# Which of the crystals of space group Ibam has the wanted band gap

The task is to find, among 11 crystals of space group Ibam, one with a band gap of 5.97 eV, to within 0.20 eV. Each candidate is calculated separately with mBJ in VASP 6.6.1. Before these calculations, the structures had been relaxed with another method, PBE.

The mean atomic mass of each candidate is already known and is listed in the table below.

```
candidate   mean atomic mass (u)
ZnSiO3                        28
Sr2CdP2                       70
Cs2CdAu4S4                   118
MgSiO3                        20
ZnSnO3                        46
K2ZnTe2                       80
CuSiO3                        28
Sr2ZnP2                       61
K2CdAu4S4                    101
K2MnTe2                       78
Sr2HgP2                       88
```

Earlier data on crystals of space group Ibam show a tendency that helps here. Those with a higher mean atomic mass mostly have a smaller band gap, and the next candidate is chosen accordingly.

For MgSiO3, the first candidate, the calculated band gap is 7.20 eV. That is too high, so the next candidate has a higher mean atomic mass: ZnSnO3, with 46 u. It gives 3.23 eV. The result falls short, and the next choice is ZnSiO3, whose mean atomic mass of 28 u is lower. It yields 5.89 eV. This crystal meets the target of 5.97 eV, and the search stops after three runs.